The pressure giving a change in volume per atom of -1.88 % ± 0.10 % for LaB6 (Pm-3m) is sought. Runs are made with MACE-MPA-0 in MACE. Runs are possible only at the following settings: 2, 4, 6 and 8 GPa.

At 2 GPa, -0.97 % is obtained. Since the first run, at the outermost setting, came out too high, the search is confined to the settings on one side of it. The next run, at 4 GPa, gave -1.92 %. This is within the tolerance, and the search ends.